Target: a density of 6.806 g/cm³, within 0.200 g/cm³. Candidates: 11 crystals of space group P-62m that contain germanium. Each is calculated in turn with MACE-MPA-0 in MACE. The table lists the mean atomic mass of all candidates, known beforehand.

```
candidate	mean atomic mass (u)
TiTaGe	100.5
Ru6Si2Ge	81.7
TiVGe	57.1
Ti3Co3SiGe2	54.9
Pd2Ge	95.2
TiNbGe	71.1
Ge5Sn	80.3
ZrTiGe	70.6
Ti3Ni3Si2Ge	49.8
Ni2Ge	63.3
HfRhGe	118.0
```

Earlier results for crystals of space group P-62m that contain germanium show that a higher mean atomic mass mostly goes with a higher density. This guides the choice.

Run 1 is Pd2Ge. Its density comes out as 10.211 g/cm³. Above the target. A lower mean atomic mass is needed, so Ni2Ge comes next, with 63.3 u. Its result is 8.815 g/cm³. Too high. Next is a crystal with a lower mean atomic mass, Ti3Ni3Si2Ge at 49.8 u. Result: 6.119 g/cm³. By a straight line through the two latest results, the target lies near a mean atomic mass of 53.2 u. Ti3Co3SiGe2 is closest among the rest, at 54.9 u, and gives 6.753 g/cm³. This is the crystal searched for. The search ends.